At which biaxial strain in the (001) plane does the mean nearest-neighbour distance of TiAl2 (I4_1/amd) come to 2.7226 Å, within 0.0010 Å? We answered this with PET-OMAD-S calculations in UPET. Only 0, +1, +2 and +3 % are available as settings for the runs.

The run at 0 % gives 2.7144 Å. The current result is too low. Because stretching a crystal usually moves its atoms apart, the search moved to +2 %, which gave 2.7263 Å.

A straight line through the last two runs reaches the target at about +1.4 %. The nearest available setting is +1 %, which gives 2.7205 Å. No available setting reaches 2.7226 Å within the tolerance. The two neighbouring settings +1 % and +2 % give results on either side of it. Of these, +1 % is closer, with 2.7205 Å. Linear interpolation places the target at about +1.4 %.